Here's a search through 9 point defects in crystals that contain selenium for a defect formation energy of 5.71 eV (tolerance 0.10 eV). Each defect formation energy is a PBEsol calculation in Quantum ESPRESSO, done one candidate at a time.

Earlier calculations give the following maximum shift of a host atom for the candidates:

```
candidate	crystal structure	defect	max. shift of a host atom (Å)
Pb2SeS	R-3m	Pb-on-Se antisite, cell of 28 atoms	0.1
BaCu2Se2	I4/mmm	Cu-on-Se antisite, cell of 25 atoms	0.4
BeSe	zinc blende	Se interstitial, cell of 55 atoms	1.2
Zn4HgSe2S3	R3m	Se-on-S antisite (site 3 of 3), cell of 30 atoms	0.1
Pb6SeS5	P2/m	Se-on-S antisite (site 3 of 3), cell of 24 atoms	0.1
NbCu3Se2S2	Cmm2	Cu vacancy (site 2 of 2), cell of 31 atoms	0.1
K2Ag2TeSe	P4mm	Ag interstitial, cell of 25 atoms	0.9
Hg2SeS	P-4m2	Se-on-S antisite, cell of 32 atoms	0.1
BaSe	rock salt	H interstitial, cell of 33 atoms	0.1
```

What helps here is that, in earlier results for point defects in crystals that contain selenium, a larger maximum shift of a host atom has mostly come with a higher defect formation energy. So the maximum shift of a host atom can guide which one to check. The first calculation is for the H interstitial in BaSe. It gives 1.55 eV. The value falls short, so the search moves to a larger maximum shift of a host atom. The Ag interstitial in K2Ag2TeSe, with 0.9 Å, comes out at 1.72 eV. Too low. Moving to a larger maximum shift of a host atom, the next candidate is the Se interstitial in BeSe (1.2 Å), which gives 5.76 eV. This crystal fits 5.71 eV, which means the search is over after three runs.